## Target density of MgZnO2 (R-3m) and the corresponding strain along [0001] under uniaxial stress

Calculations with optB88-vdW in SIESTA 5.4.2 were used to find the strain along [0001] under uniaxial stress at which MgZnO2 (R-3m) attains a density of 5.051 g/cm³, within 0.006 g/cm³. No settings other than 0, +1.5, +3 and +4.5 % can be used in the calculations.

The calculation at 0 %, the first of the series, gave 5.139 g/cm³.

The result up to this point was too high. This, together with the fact that stretching a crystal usually lowers its density, led to +3 % being calculated next, and 5.052 g/cm³ was obtained. This result is within the tolerance, so the search was concluded.